### Search over the biaxial strain in the (11-20) plane for a target density in Ni5Te8 (P-3m1)

For Ni5Te8 (P-3m1), the biaxial strain in the (11-20) plane required for a density of 7.49 g/cm³ within 0.02 g/cm³ is located by successive PBE runs in CP2K. Calculations are available only at the following settings: -0.8, 0, +0.8 and +1.6 %.

An initial run at +1.6 % gives 7.29 g/cm³. The current value is too low. Since stretching a crystal usually lowers its density, the next run uses +0.8 % and gives 7.37 g/cm³. The step went the right way but fell short. A run further on, at 0 %, yields 7.44 g/cm³. A straight line through the last two runs reaches the target at about −0.57 %. The nearest available setting, −0.8 %, gives 7.52 g/cm³. No available setting reproduces 7.49 g/cm³ within the tolerance. The results for −0.8 % and 0 %, which are neighbours, lie on either side of it. Of the two, −0.8 % is closer, at 7.52 g/cm³. A linear estimate between them gives about −0.50 %.